## Target minimum direct gap within crystals that contain aluminium: candidate search

The search covers 10 crystals that contain aluminium, with a target minimum direct gap of 2.21 eV and a tolerance of 0.10 eV. Calculations are made with GLLB-SC in GPAW 26.7.0, one candidate at a time. The calculations were based on structures previously relaxed with LDA.

For each candidate, the known mean atomic mass is given in the following table.

| candidate | mean atomic mass (u) |
|---|---|
| Ga3AlN4 (Cm) | 36.5 |
| Al2AsP (P3m1) | 40.0 |
| AlP (zinc blende) | 29.0 |
| Al2InAs3 (I-4m2) | 65.6 |
| Sc2AlGaO6 (P-6m2) | 28.3 |
| GaAlSb2 (R3m) | 85.1 |
| AlP (wurtzite) | 29.0 |
| YAlGa2N4 (Pm) | 38.9 |
| Al5InSb6 (P31m) | 81.7 |
| AlIn2As2P (Cm) | 72.9 |

Earlier results for crystals that contain aluminium show that those with a higher mean atomic mass mostly have a smaller minimum direct gap. This is used to guide the choice of candidates.

A minimum direct gap of 3.96 eV is obtained for AlP (wurtzite), the first candidate. Too high. A higher mean atomic mass is chosen next, that of Al2InAs3 (65.6 u), which yields 2.19 eV. This matches 2.21 eV within the tolerance, so the search is concluded with this crystal.